At which biaxial strain in the (0001) plane does Nb2PbO6 (R3) have a minimum direct gap of 2.845 eV, within 0.008 eV? We answer this question with PBE calculations in VASP. Only the settings -1, -0.5, 0, +0.5 and +1 % are open to us for calculations.

At 0 %, our first run yields 2.786 eV. Because the result is too low and one run gives no direction, we add a run at +1 %, which yields 2.691 eV. A linear estimate from the last two points puts the target at about −0.62 %. The closest setting available is −0.5 %, and it yields 2.812 eV. We fit a straight line to the last two runs and find the target at roughly −0.91 %. Running at −1 %, the nearest available setting, gives 2.845 eV. This lies within the tolerance of the target, so the search ends after four runs.